The aim is to find, among 14 films with (110) faces, one with an ionisation energy of 5.1 eV, within 0.1 eV. Candidates are calculated one by one with PBEsol in GPAW.

Earlier calculations give the band gap of each candidate:

```
candidate,crystal structure,film,band gap (eV)
BN(110),zinc blende,5.1 Å,2.46
CsCl(110),rock salt,4.9 Å,4.54
ZnO(110),zinc blende,6.4 Å,1.34
ZnS(110),zinc blende,13.3 Å,2.31
ZnF2(110),rutile,13.3 Å,2.97
ReMoTe2S2(110),Imm2,10.0 Å,0.17
NaBr(110),rock salt,8.4 Å,3.71
Nb2O5(110),C2/m,7.3 Å,2.77
GaP(110),zinc blende,17.3 Å,1.02
SiO2(110),C222_1,8.7 Å,5.20
AgI(110),rock salt,12.7 Å,0.73
Cs2HfCl6(110),Fm-3m,10.9 Å,3.98
NaAgO(110),I4/mmm,6.6 Å,1.55
Zn2SiO4(110),I-42d,12.4 Å,2.23
```

For films with (110) faces, earlier results show band gap and ionisation energy mostly rising together. A larger band gap therefore points to a higher ionisation energy.

Candidate one is ZnO(110), at 6.0 eV. Too high, so the search moves to a smaller band gap and takes ReMoTe2S2(110) (0.17 eV), which yields 4.7 eV. Linear estimate: a band gap of about 0.53 eV. Nearest remaining candidate: AgI(110), at 0.73 eV, giving 5.1 eV. This crystal is the one sought, and the search ends.